Among 13 crystals of space group P4/mmm, a crystal with a bulk modulus of 199.1 GPa, within 10.0 GPa, was sought. The bulk modulus was calculated for one candidate at a time with PBEsol in Quantum ESPRESSO. Values of the mean nearest-neighbour distance from earlier calculations are collected below for all candidates.

| candidate | mean nearest-neighbour distance (Å) |
|---|---|
| TiNbAsC | 2.378 |
| NiCu | 2.464 |
| Rb2IF | 3.403 |
| TiGa | 2.773 |
| KCu4S3 | 2.420 |
| Rb2ClF | 3.099 |
| YInN2 | 2.383 |
| TiAl2Pt | 2.682 |
| RbAgBr2 | 3.120 |
| Ag2BrCl | 2.775 |
| TiTa2Ru3 | 2.678 |
| LiNiH2 | 1.816 |
| NbW3 | 2.751 |

Earlier results for crystals of space group P4/mmm show that those with a larger mean nearest-neighbour distance mostly have a lower bulk modulus. This trend guided the choice of candidates. Starting with Rb2ClF, the bulk modulus comes out as 19.6 GPa. To raise the result, a candidate with a smaller mean nearest-neighbour distance was selected: TiNbAsC, with 2.378 Å. It gives 194.6 GPa. The result matches the target of 199.1 GPa within the tolerance, so this is the crystal sought.